Among 15 crystals of space group P3m1, we look for a lattice thermal conductivity at 300 K of 137.9 W/(m K), within 2.0 W/(m K), by computing one candidate at a time with PBEsol in VASP.

For each candidate, the transverse speed of sound is known from earlier calculations, as the following table shows.

| candidate | transverse speed of sound (km/s) |
|---|---|
| Cd3Te2S | 1.6 |
| Ga3AsP2 | 3.3 |
| MgZn2O3 | 3.0 |
| Ga3SbAsP | 2.7 |
| MgCdSeS | 2.0 |
| AlGaBP3 | 4.3 |
| GaInP2 | 3.0 |
| Al3As2P | 3.6 |
| MgZnO2 | 3.2 |
| GaBPN | 5.2 |
| In6SbAs3P2 | 2.2 |
| AlGaInSb3 | 2.2 |
| MgCd2Se3 | 1.8 |
| Al3Ga3AsP5 | 3.7 |
| Ga2InAsP2 | 2.9 |

Among crystals of space group P3m1, earlier results indicate that the transverse speed of sound and the lattice thermal conductivity at 300 K mostly rise together, with a higher transverse speed of sound pointing to a higher lattice thermal conductivity at 300 K. This guides the search.

1. For MgCd2Se3, the first candidate, the calculation gives 4.9 W/(m K).
2. To bring the value up, we move to GaBPN, which has a higher transverse speed of sound (5.2 km/s). Its result is 137.2 W/(m K).

This crystal is therefore the one we look for, and the search ends.